# Searching crystals of space group I-4m2 for a target maximum lasting d-shell moment

Among 10 crystals of space group I-4m2, the workflow searches for one with a maximum lasting d-shell moment of 0.29 μB within 0.04 μB. The maximum lasting d-shell moment is obtained from PBEsol+DMFT calculations in w2dynamics 1.1.5 on the bands of Quantum ESPRESSO 7.5, one candidate at a time. The calculations start from structures that were relaxed earlier with PBEsol. The calculations assume a paramagnet at 600 K.

The table below lists the maximum instantaneous d-shell moment of each candidate, taken from earlier calculations.

```
candidate  max. instantaneous moment of a d shell (μB)
CaCoNiSi2                                        1.373
CaCoNiSn2                                        1.450
SrMnNiAs2                                        3.045
SrTaNiAs2                                        0.991
MnCrB2                                           2.123
SrVNiAs2                                         2.108
SrNiWAs2                                         0.978
SrTiNiAs2                                        1.620
CaCoNiGe2                                        1.419
ZrTaV4                                           1.892
```

The choice of candidates is guided by earlier results for crystals of space group I-4m2: there, a larger maximum instantaneous d-shell moment mostly comes with a larger maximum lasting d-shell moment. The first calculation is for CaCoNiSn2. Its maximum lasting d-shell moment comes out as 0.50 μB. Since the value is too high, a candidate with a smaller maximum instantaneous d-shell moment is chosen next. This is CaCoNiSi2, whose maximum instantaneous d-shell moment is 1.373 μB, and its result is 0.27 μB. The search is complete after two runs, because this crystal matches the target within the tolerance.